Target: a volume per atom of 10.870 Å³ for ZrTiN2 (R-3m), with a tolerance of 0.020 Å³. We vary the biaxial strain in the (0001) plane and calculate each case with SevenNet-l3i5 in SevenNet. Only -1.6, -0.8, 0, +0.8 and +1.6 % are possible settings for a run here.

The first calculation is at 0 %, and it gives 10.952 Å³. So far the result is too high. The physics helps here: stretching a crystal usually gives it more volume. Following that, we run -1.6 % and obtain 10.768 Å³. A straight line through the last two runs reaches the target at about -0.71 %. The nearest available setting is -0.8 %, and it gives 10.861 Å³. This is close enough to 10.870 Å³, within the tolerance. The search ends after three runs.